Screening crystals of space group I4/mmm for a target basal-plane phonon-limited resistivity at 300 K

Which of 12 crystals of space group I4/mmm has a basal-plane phonon-limited resistivity at 300 K of 11.93 μΩ cm, to within 0.90 μΩ cm? I answer it with r2SCAN in the unnamed code, one candidate after another.

Earlier calculations give the Drude plasma energy for each candidate, listed below.

```
candidate  Drude plasma energy (eV)
AgPd3                         4.853
CuAg3                         9.040
ZrHf2C3                       3.344
Ti2Cu                         3.541
Ti2Ag                         3.955
V2W                           7.037
Nb2Ru                         5.604
Cu3Pt                         6.572
NbW2                          6.918
YAu2                          4.910
NbNi3                         4.255
Pt3W                          5.175
```

I let earlier results for crystals of space group I4/mmm guide the choice. In those, the basal-plane phonon-limited resistivity at 300 K is mostly lower where the Drude plasma energy is higher. The first candidate is Cu3Pt, with a basal-plane phonon-limited resistivity at 300 K of 2.88 μΩ cm. Since the result lies below the target, I pick YAu2, whose Drude plasma energy is lower at 4.910 eV. It gives 12.39 μΩ cm. This meets the target 11.93 μΩ cm within the tolerance, and the search ends with this crystal.